At what share of W replaced by Ag is the mean nearest-neighbour distance of W (bcc) equal to 2.746 Å, within 0.002 Å? PBEsol calculations in VASP give the answer. Runs are possible only at the following settings: 0, 25, 50, 75 and 100 %.

The first run, at 75 %, gives 2.763 Å.

The value is above the target. With one run the direction is unknown, so a second run follows at 100 %. It gives 2.792 Å.

By a straight line through the last two points, the target lies at about 60 %. 50 % is the nearest setting and gives 2.751 Å.

The last step went the right way but not far enough. At 25 %, further on, the result is 2.746 Å.

Close enough to the target. Search finished after four runs.

For reference, the runs above are listed here in the order they were done.

| share replaced (%) | mean nearest-neighbour distance (Å) |
|---|---|
| 75 | 2.763 |
| 100 | 2.792 |
| 50 | 2.751 |
| 25 | 2.746 |